A search was undertaken among 13 crystals that contain silicon for a maximum zone-centre phonon frequency without LO shift of 457 cm⁻¹, within 20 cm⁻¹. Candidates are treated individually, with CHGNet 0.3.0 in the chgnet package. For each candidate, the volume per atom has been determined in earlier calculations. These values are as follows.

| candidate | structure | volume per atom (Å³) |
|---|---|---|
| WSiO4 | P-42_1m | 10.100 |
| Fe2Si | P-3m1 | 10.824 |
| TiSi | rock salt | 16.090 |
| InSi | rock salt | 21.580 |
| TaSi | rock salt | 16.318 |
| Si3C | R3m | 14.086 |
| ZrSiO4 | Cmmm | 10.538 |
| Si3Sn | R3m | 23.919 |
| SiC | wurtzite | 10.512 |
| SiGeSnO6 | P2 | 17.824 |
| SiO2 | rutile | 8.038 |
| Si7Sn | I-42m | 22.197 |
| ZrWSi2O8 | Pm | 10.295 |

The choice among the candidates draws on earlier results for crystals that contain silicon, in which those with a larger volume per atom mostly have a lower maximum zone-centre phonon frequency without LO shift.

The first candidate is InSi, whose maximum zone-centre phonon frequency without LO shift comes out as 126 cm⁻¹. The last result is too low, so a crystal with a smaller volume per atom was taken next: TiSi, with a volume per atom of 16.090 Å³. It gave 455 cm⁻¹. The result matches the target of 457 cm⁻¹, so this is the crystal that was looked for.